## Worked example: choosing among crystals that contain aluminium by formation energy

Which of 8 crystals that contain aluminium has a formation energy of -3.0218 eV/atom, to within 0.0200 eV/atom? We calculate the formation energy for one candidate at a time, using PBEsol in VASP 6.6.1. We start from what earlier calculations have already established, namely the volume per atom of each candidate, given in the table that follows.

| candidate | structure | volume per atom (Å³) |
|---|---|---|
| Al5Sb2P3 | R3m | 23.74 |
| Al4NiCuPt2 | Cmmm | 13.34 |
| Al2Ga5Sb4P3 | R3m | 24.95 |
| Al3Sb3AsP5 | P3m1 | 25.14 |
| Al4GaSb3P2 | R3m | 25.41 |
| MgAl2O4 | Cmcm | 8.57 |
| Al2Cu2Au3Sn2 | P3m1 | 18.15 |
| AlGa4Sb5 | Imm2 | 28.71 |

For crystals that contain aluminium, earlier results indicate that volume per atom and formation energy mostly rise together: those with a larger volume per atom tend to have a higher formation energy. We let this steer the search.

We start with AlGa4Sb5, for which the calculation gives -0.1159 eV/atom. The value lies above the target, so the next candidate should have a smaller volume per atom. We take MgAl2O4, with 8.57 Å³, and obtain -3.0088 eV/atom. This crystal is therefore the one we were looking for.